# Selecting from crystals of space group Pm by shear modulus

Exercise: which of 12 crystals of space group Pm has a shear modulus of 32 GPa, within 5 GPa? The shear modulus is calculated one candidate at a time with PET-MAD-S 1.6 in UPET. The volume per atom of each candidate is known from earlier calculations and is listed below.

| candidate | volume per atom (Å³) |
|---|---|
| Hf2TaCN2 | 11.548 |
| NbW2CN2 | 11.242 |
| ZrHfTi2Si2Ge2 | 16.673 |
| ZrHfTaSi | 19.167 |
| Na8Tl2Br2ClF7 | 17.953 |
| TiPt3Si4 | 15.215 |
| ZrTa3Si4 | 15.574 |
| Al2Ga3In2BP8 | 20.354 |
| Hg6TeSe3S2 | 29.412 |
| TaNb3Si3Ge | 16.349 |
| HfTi7Si8 | 15.104 |
| Pt3IrSi4 | 14.873 |

In earlier results for crystals of space group Pm, crystals with a larger volume per atom mostly have a lower shear modulus. This rule, which applies to crystals of space group Pm, directs the search.

Start with ZrTa3Si4. The result is 109 GPa. The result exceeds the target. We therefore choose Al2Ga3In2BP8, whose volume per atom is larger (20.354 Å³), and obtain 48 GPa. This result is too high. A crystal with a larger volume per atom is tried next. That is Hg6TeSe3S2, with a volume per atom of 29.412 Å³. It gives 13 GPa. The search stops here after three runs. The rule and the data collected up to this point place the volume per atom of the wanted crystal between 20.354 Å³ and 29.412 Å³, and none of the remaining candidates falls in that range. Of all results, Al2Ga3In2BP8's value of 48 GPa came closest.